Task for Al4Se3S (P3m1): tune the biaxial strain in the (0001) plane until the band gap hits 1.42 eV, within 0.01 eV. All runs use r2SCAN+rVV10 in VASP 6.6.1. We take structures that were relaxed beforehand with r2SCAN+D3(BJ), not with the method of these calculations. The only settings we can calculate are 0, +0.8, +1.6 and +2.4 %.

We start at +1.6 % and get 1.36 eV. Too low so far, and the direction is unclear from a single run. We add a run at 0 %: 1.47 eV.

We fit a straight line to the last two runs, which hits the target near +0.73 %. The run at +0.8 %, closest to that, gives 1.42 eV. That lies close enough to 1.42 eV, and the search ends after three runs.